At which pressure does the mean nearest-neighbour distance of Si9Pb (R3m) reach 2.38 Å, within 0.01 Å? I answer this question with calculations using r2SCAN in the unnamed code. The available data are limited to the settings 0, 2, 4 and 6 GPa.

The first run, at 2 GPa, gives 2.36 Å.

The value so far is too low. Since pressure usually brings the atoms closer together, I move to 0 GPa, which gives 2.38 Å. This meets the target of 2.38 Å within the tolerance, which concludes the search.